Finding the pressure at which Ga3InSb4 (Amm2) reaches a target volume per atom

The exercise asked at which pressure the volume per atom of Ga3InSb4 (Amm2) reached 31.717 Å³, within 0.100 Å³. Calculations with PET-OMat-S in UPET were used to answer it. Only 0, 1, 2 and 4 GPa were open to calculation, so the answer had to be chosen from among these values.

A first run was made at 4 GPa. It gave 29.221 Å³. Given a value that was too low, and given that pressure lowers the volume per atom, the search moved to 1 GPa. The calculation returned 30.936 Å³. From the last two runs, a linear estimate put the target at about -0.4 GPa. The nearest setting we could use was 0 GPa. It gave 31.669 Å³. The result was close enough to 31.717 Å³, within the tolerance, and the search stopped here.